Solution: choosing among crystals that contain gallium by Debye temperature

The task is to find, among 13 crystals that contain gallium, a crystal whose Debye temperature is 330.3 K to within 10.0 K. The Debye temperature is computed with LDA in GPAW 26.7.0, one crystal after another. As a guide we use the mean atomic mass, known for all candidates and listed below.

| candidate | structure | mean atomic mass (u) |
|---|---|---|
| GaB2SbAs2 | P3m1 | 60.5 |
| GaIn3Sb4 | P-43m | 112.7 |
| GaAs | wurtzite | 72.3 |
| GaInS3 | R3c | 56.1 |
| LiGaSe2 | I-42d | 58.7 |
| Li3Ga | Fm-3m | 22.6 |
| AlGaSbAs | P3m1 | 73.3 |
| TiGaNi2 | Heusler | 58.7 |
| GaSb | zinc blende | 95.7 |
| BeGaAgS3 | P-1 | 47.1 |
| GaAlP2 | P3m1 | 39.7 |
| GaInP2 | P-4m2 | 61.6 |
| GaTlSe2 | I4/mcm | 108.0 |

Previous results for crystals that contain gallium indicate that the Debye temperature is mostly lower when the mean atomic mass is higher. That helps us choose among the candidates.

The first candidate is GaInP2, and its Debye temperature comes out as 356.1 K. The value exceeds the target, so GaAs, with a higher mean atomic mass of 72.3 u, comes next and gives 335.1 K. This crystal matches the target of 330.3 K, and the search ends after two runs.